### Finding the pressure that gives ScAl4BN6 (P3m1) a chosen volume per atom

At which pressure does the volume per atom of ScAl4BN6 (P3m1) reach 10.12 Å³, within 0.01 Å³? Calculations with PBEsol in Quantum ESPRESSO answer this. Runs can be made at 0, 1.5, 3 and 4.5 GPa only.

At 0 GPa, the first result is 10.35 Å³.

The last result was too high. In general, pressure lowers the volume per atom. This led to 3 GPa as the next setting, with a result of 10.19 Å³.

The last two runs define a straight line. It meets the target at about 4.3 GPa. The next run is at 4.5 GPa, the nearest setting. The result is 10.12 Å³.

The value is within the tolerance of the target, so the search stopped.